It was to be determined which of 11 crystals of space group I422 that contain copper has a formation energy of -0.1652 eV/atom within 0.0200 eV/atom. Candidates were calculated one after the other using MACE 0.3.16 at the MACE-MPA-0 level. The mean atomic mass, already known for each candidate, is listed in the following table.

```
candidate     mean atomic mass (u)
Al4CuRu                      45.42
BaSrCu4B4O12                 32.47
Al4CuPt                      61.09
Al4CuIr                      60.62
LiIn4Cu                      88.29
In4CuPd                     104.87
In4CuAg                     105.12
Al4CuAg                      46.56
Al4CuRh                      45.73
In4NiCu                      96.92
Al4CoCu                      38.40
```

Earlier results for crystals of space group I422 that contain copper show that those with a higher mean atomic mass mostly have a higher formation energy. This is used to guide the choice of candidates.

1. In4CuAg was calculated first, yielding a formation energy of -0.0043 eV/atom.
2. The value exceeds the target. Accordingly, In4NiCu, whose mean atomic mass is lower at 96.92 u, was calculated next and yielded -0.0642 eV/atom.
3. A linear estimate from the last two results indicated a mean atomic mass of about 83.09 u. The nearest remaining candidate, LiIn4Cu (88.29 u), yielded -0.0726 eV/atom.
4. Since the last result was too high, a candidate with a lower mean atomic mass was taken. For Al4CuPt (61.09 u), -0.4780 eV/atom was obtained.

The search was ended without a match. From the results obtained so far and the rule by which the search was guided, the mean atomic mass of the wanted crystal is expected to lie between 61.09 u and 88.29 u, but none of the untried candidates falls in that interval. The closest result was obtained for LiIn4Cu, with -0.0726 eV/atom.